Search over pressure for a set density of HgO (C2/c)

Search for the pressure that brings the density of HgO (C2/c) to 10.970 g/cm³, within 0.080 g/cm³, using HSE06+D3 calculations in VASP. The available settings are 0, 1.5, 3, 4.5 and 6 GPa. No runs are possible between or beyond them.

The first calculation, at 4.5 GPa, comes out at 11.680 g/cm³.

As the value is too high and pressure raises the density, the search moves to 3 GPa. This gives 11.344 g/cm³.

From a linear estimate the target lies at about 1.3 GPa. The run at 1.5 GPa, as near as is available, gives 10.942 g/cm³.

That meets the target of 10.970 g/cm³ within tolerance. No further runs needed.